In this example we search 13 crystals that contain selenium for one with a volume per atom of 20.4 Å³, within 0.5 Å³. Each candidate's volume per atom is calculated in turn with r2SCAN in the unnamed code. The following table gives the mean atomic mass of each candidate. These values are already known.

\begin{tabular}{lr}
\hline
candidate & mean atomic mass (u) \\
\hline
Ga2CuPSe2 (I-4m2) & 65 \\
Zn3CdSeS3 (Cm) & 60 \\
BaWSe4 (I4\_1/a) & 106 \\
Pb3Te2Se (P3m1) & 159 \\
ZnSe (R3m) & 72 \\
AlCuSeS (I2\_12\_12\_1) & 50 \\
Zn3CdSe4 (Pmm2) & 78 \\
MnInAsSe (R3m) & 81 \\
In3Ag3Te5Se (Cm) & 115 \\
Si3SnSe7S (P1) & 66 \\
BeCd5Te4Se2 (P3m1) & 103 \\
BaZnSeO (Pm) & 74 \\
Zn4SeS3 (Amm2) & 55 \\
\hline
\end{tabular}

We can use earlier results for crystals that contain selenium here: those with a higher mean atomic mass mostly have a larger volume per atom, so this guides the choice.

Our first calculation is for Zn3CdSe4, and it gives 24.1 Å³. We are above the target, so we go to Zn3CdSeS3, whose mean atomic mass is lower at 60 u. This gives 21.7 Å³. Fitting a straight line to the last two results, we expect the target near a mean atomic mass of 50 u. We try AlCuSeS, the nearest remaining candidate at 50 u, and get 19.9 Å³. This is within the tolerance, so this crystal is the one we were looking for.